**A search of films with (110) faces for a prescribed maximum atomic spin moment**

This entry searches 14 films with (110) faces for a maximum atomic spin moment of 0.532 μB, allowing a deviation of 0.100 μB. Each candidate is calculated separately with LDA in FLEUR. Structural relaxation preceded these calculations and was carried out with PBEsol.

The table below gives, for each candidate, the density of states near the Fermi level obtained in earlier calculations.

```
candidate,crystal structure,film,DOS within 0.2 eV of the Fermi level (states/eV per atom)
Fe5Ni2(110),–,"14 Å, Ni at the surface",1.11
MnAl2Pt3(110),–,"13 Å, Mn at the surface",0.51
AlFe(110),CsCl type,6.0 Å,1.31
Fe2PdPt(110),Pmmm,8.7 Å,0.97
FePt2Ru(110),–,"8 Å, Ru at the surface",1.57
Co(110),–,"9 Å, Co at the surface",1.18
CoPt2Mo(110),–,"8 Å, Mo at the surface",1.07
MnFePt2(110),–,"8 Å, Mn at the surface",0.99
GdYN2(110),P4/mmm,9.8 Å,0.02
Co3Ni2Ru(110),Pmmm,8.1 Å,1.56
Ni2CuPt(110),–,"8 Å, Cu at the surface",1.59
Al2CoCu(110),P4/mmm,10.1 Å,0.60
NiRh2(110),–,"8 Å, Ni at the surface",1.89
FeRh2(110),–,"8 Å, Fe at the surface",1.46
```

The selection is guided by a trend found earlier for films with (110) faces: those with a higher density of states near the Fermi level tend to have a smaller maximum atomic spin moment.

1. Starting with Fe2PdPt(110), one obtains a maximum atomic spin moment of 2.950 μB.
2. The value lies above the target. The search therefore turns to FePt2Ru(110), whose density of states near the Fermi level of 1.57 states/eV per atom is higher, and obtains 2.537 μB.
3. This is too high, so a crystal with a higher density of states near the Fermi level is taken next: NiRh2(110), whose density of states near the Fermi level is 1.89 states/eV per atom. It gives 0.517 μB.

This crystal therefore meets the requirement, and the search ends.